## Choice of biaxial strain in the (100) plane for a required in-plane stress in ZrSi2GeO8 (P2/m)

We need the biaxial strain in the (100) plane that brings the in-plane stress of ZrSi2GeO8 (P2/m) to −9.968 GPa, within 0.900 GPa. Runs are made with rigid-ion Morse in LAMMPS 22 Jul 2025. The run grid is fixed at -2, -1, +1 and +2 %. Points between these settings cannot be run.

Start at −1 %. Result: −4.682 GPa.

Current result: too high. From physics, more stretching needs more tensile stress. So the search moves to −2 %. Result: −9.586 GPa.

This is within the tolerance. The search ends after two runs.